This section finds the share of Cu replaced by Ag at which GaCu6Sn (P-6m2) has a lattice parameter a of 5.861 Å, within 0.020 Å. The runs use r2SCAN in the unnamed plane-wave code. Values can be obtained at 0, 66.7, 83.3 and 100 %, but not in between.

At 100 %, the first run gives 5.915 Å. Too high a result at the end of the range leaves only one direction open. The first run gave such a result. The next run therefore uses 83.3 %. It yields 5.857 Å. This meets the target of 5.861 Å within the tolerance. The search is complete.